**Reaching a target density in TiPt2SnS8 (C2/m) by varying the biaxial strain in the (001) plane**

The question: at which biaxial strain in the (001) plane does the density of TiPt2SnS8 (C2/m) reach 5.276 g/cm³, within 0.010 g/cm³? Calculations with MACE-MPA-0 in MACE answer it. Runs are available only at 0, +1.2, +2.4 and +3.6 %.

The search starts at +1.2 %, which gives 5.191 g/cm³. At this point the value is too low. A known fact helps here: stretching a crystal usually lowers its density. It points the search toward 0 %. The value for 0 % is 5.274 g/cm³. With 5.274 g/cm³ at 0 %, the target of 5.276 g/cm³ is met. The search ends after two runs.